# Tuning the band gap of LiSnNO (Pca2_1) by share of Sn replaced by Ge

We look for the share of Sn replaced by Ge at which the band gap of LiSnNO (Pca2_1) reaches 2.9 eV, within 0.1 eV, using HSE06@PBE in GPAW. Before these calculations, the crystal structures were relaxed with PBEsol. Only the settings 0, 25, 50, 75 and 100 % are available for runs.

At 25 %, the first result is 3.2 eV. This lies above the target. A second run at 75 % sets the direction and gives 4.2 eV. Next, a linear estimate: about 10 %. The nearest available setting is 0 %, and it gives 2.8 eV. The target of 2.9 eV is thus met within the tolerance after three runs.